Matching a required maximum zone-centre phonon frequency without LO shift within crystals of space group R3m

Among 10 crystals of space group R3m, one with a maximum zone-centre phonon frequency without LO shift of 363 cm⁻¹, within 20 cm⁻¹, is sought. Calculations use SevenNet-l3i5 in SevenNet, one candidate per run. Mean nearest-neighbour distance for each candidate, from earlier calculations:

\begin{tabular}{lr}
\hline
candidate & mean nearest-neighbour distance (Å) \\
\hline
MgZnTe2 & 2.720 \\
AlGaSbAs & 2.529 \\
ZrTi2Cr2N5 & 2.117 \\
Co2Ni2Pt & 2.477 \\
BaSrIN & 2.931 \\
InAgTeS & 2.811 \\
AlInCuO4 & 1.957 \\
ZrNbC & 2.235 \\
Al2Cu2Pt & 2.564 \\
AlNiRhIr & 2.494 \\
\hline
\end{tabular}

Guide for crystals of space group R3m: a larger mean nearest-neighbour distance mostly means a lower maximum zone-centre phonon frequency without LO shift, according to earlier results.

First run: InAgTeS, giving 194 cm⁻¹. The last value is too low. Moving to a smaller mean nearest-neighbour distance, the next candidate is Co2Ni2Pt, with 2.477 Å. It gives 373 cm⁻¹. This crystal meets the target of 363 cm⁻¹ within tolerance. The search ends after two runs.